### Looking among crystals of space group P4/mmm for one with the wanted Young's modulus

Using PBEsol in the unnamed code, the Young's modulus of 11 crystals of space group P4/mmm is calculated one at a time until one comes to 179 GPa, within 6 GPa.

Earlier calculations give the mean nearest-neighbour distance for every candidate, as follows:

| candidate | mean nearest-neighbour distance (Å) |
|---|---|
| In2Co | 2.6411 |
| NbCu2Ir | 2.6203 |
| La2CuPd | 3.1143 |
| Zr4AgAu | 2.9692 |
| LaAl2SbO6 | 2.0229 |
| Ti3AlRu2 | 2.6399 |
| GaNi5P | 2.2945 |
| Ti2CoW | 2.6178 |
| Ba2TiFeO6 | 2.1021 |
| Ti2TaBi | 2.8652 |
| ZnFe2Co4Si | 2.4010 |

The choice was guided by earlier results for crystals of space group P4/mmm, where those with a larger mean nearest-neighbour distance mostly had a lower Young's modulus. First came Zr4AgAu. Its Young's modulus came out at 117 GPa. The result lies below the target. The next candidate was In2Co, with a smaller mean nearest-neighbour distance of 2.6411 Å, and it gave 136 GPa. That is too low, so the next candidate has a smaller mean nearest-neighbour distance: ZnFe2Co4Si, with 2.4010 Å. It gave 267 GPa. A straight line through the last two results puts the target at a mean nearest-neighbour distance of about 2.5623 Å. Of the candidates left, Ti2CoW comes nearest, at 2.6178 Å, and it gave 183 GPa. Since that is close enough to 179 GPa, this crystal is the one the search was meant to find, and the search ends after four runs.